### Search over pressure for a given lattice parameter a of ScZrNi3Ru3 (P-4m2)

The question addressed here is at which pressure the lattice parameter a of ScZrNi3Ru3 (P-4m2) comes to 3.8111 Å, allowing a deviation of 0.0020 Å. Calculations with PET-MAD-S 1.6, run in UPET, are used to answer it. The settings available for runs are 0, 2.5, 5 and 7.5 GPa, and each run uses exactly one of them.

A first calculation at 0 GPa returns 3.8598 Å. The value so far was too high, and since pressure usually shortens the lattice parameters, the search moved to 2.5 GPa, which gave 3.8421 Å. According to a linear estimate based on the last two runs, the target is reached at about 6.9 GPa. The nearest available setting is 7.5 GPa, where the result is 3.8103 Å. The result falls within the tolerance around the target 3.8111 Å, which ended the search after three runs.